## Picking one of the crystals of space group P4/mmm that contain aluminium by its formation energy

In this example we search among 14 crystals of space group P4/mmm that contain aluminium. The goal is a formation energy of −0.3464 eV/atom, within 0.0300 eV/atom. We run PBE calculations in SIESTA, one candidate after another.

The next table shows one known value per candidate. It is the volume per atom, taken from earlier calculations.

| candidate | volume per atom (Å³) |
|---|---|
| Al3Ga2Ni5 | 12.32 |
| Al2CoRu | 12.75 |
| NbAl2Ir | 15.45 |
| TiAlRu2 | 14.19 |
| Al2CoNi | 11.90 |
| La6ZnAlC2 | 28.42 |
| TiTaNbAl5 | 16.44 |
| NaLiAl2Se4 | 19.91 |
| TaAl3 | 16.79 |
| AlPbAsSe | 24.95 |
| Al3Rh | 15.35 |
| YAlN2 | 12.32 |
| Al2CuPt | 14.17 |
| TiAl6W | 15.49 |

For crystals of space group P4/mmm that contain aluminium, a larger volume per atom mostly goes with a higher formation energy. Earlier results show this. It helps us pick the next candidate.

1. First we calculate Al2CoNi. The result is −0.6278 eV/atom.
2. This falls short of the target. Next we look for a larger volume per atom. We take TiTaNbAl5, whose volume per atom is 16.44 Å³. It yields −0.3377 eV/atom.

With −0.3377 eV/atom, TiTaNbAl5 is within the tolerance. So TiTaNbAl5 is our result. The search needed two runs.